**Which strain along [001] under uniaxial stress sets the volume per atom of Ba2ZrTiO6 (Fm-3m) to a given value**

The aim is the strain along [001] under uniaxial stress at which Ba2ZrTiO6 (Fm-3m) has a volume per atom of 13.298 Å³ (tolerance 0.010 Å³). Runs were done with LDA in GPAW 26.7.0. Only 0, +1, +2 and +3 % can be run, and nothing in between.

First run, at +2 %: 13.326 Å³. The last value is too high, and stretching a crystal usually gives it more volume. The next setting is therefore 0 %, with a result of 13.182 Å³. The target lies between the results at 0 % and +2 %, so next is +1 %: 13.253 Å³. Between +1 % and +2 % there is no other available setting, and the target, 13.298 Å³, lies between their results without either one being within the tolerance. +2 % comes closest with 13.326 Å³. Interpolating linearly gives roughly +1.6 % for the target.